### Finding the pressure that gives Na2Li2TeSe3 (P3m1) a chosen lattice parameter a

Goal: a lattice parameter a of 4.452 Å for Na2Li2TeSe3 (P3m1), within 0.005 Å, by choosing the pressure. Method: PBEsol, run in GPAW. Runs are available only at 0, 0.5, 1 and 1.5 GPa.

The search starts at 0 GPa, which gives 4.494 Å.

At this point the value is too high. A known fact helps here: pressure usually shortens the lattice parameters. It points the search toward 0.5 GPa. The value for 0.5 GPa is 4.466 Å.

We moved in the right direction, but too little. The next setting, 1 GPa, goes further. The result is 4.441 Å.

The target of 4.452 Å is bracketed by 0.5 GPa and 1 GPa. There is no setting between these two. Neither result is within the tolerance. We report 1 GPa as closest, with 4.441 Å. A straight line between the two results hits the target at roughly 0.78 GPa.